Question: at which pressure does the mean nearest-neighbour distance of NbMo3SeS7 (P3m1) reach 2.425 Å, within 0.001 Å? Calculations with PBE+D3(BJ) in VASP 6.6.1 are used to find out. Calculations are limited to 0, 2, 4 and 8 GPa.

First run at 8 GPa: 2.399 Å. Pressure usually brings the atoms closer together. With the value too low, that points to 4 GPa as the next setting. Result: 2.411 Å.

The last two runs, joined by a straight line, put the target near -0.7 GPa. Next is 0 GPa, the nearest available, with 2.426 Å. That meets the target: 0 GPa, with 2.426 Å, after three runs.